There are 13 crystals of space group Pm-3. We need one with a longitudinal speed of sound of 5.154 km/s within 0.070 km/s. Each candidate is run separately with MACE-MPA-0 in MACE. The mean atomic mass of each candidate is already known:

| candidate | mean atomic mass (u) |
|---|---|
| Hf6GaPb | 168 |
| Nb6AlIn | 87 |
| Nb6HgSn | 110 |
| Nb6SiAs | 83 |
| V6FeGe | 54 |
| Nb6SnPb | 110 |
| Ti6GaPb | 71 |
| SrCaPt6O8 | 89 |
| Cr6CdGe | 62 |
| RhIrW6 | 175 |
| Cr6AlGa | 51 |
| CoCuMo6 | 87 |
| AlGaW6 | 150 |

For crystals of space group Pm-3, earlier results show a trend: those with a higher mean atomic mass mostly have a lower longitudinal speed of sound. The search uses this.

Nb6HgSn is calculated first and gives 4.636 km/s.

The value falls short. A crystal with a lower mean atomic mass should help. Nb6AlIn, at 87 u, gives 5.119 km/s.

The target was 5.154 km/s. This crystal meets it, so the search stops.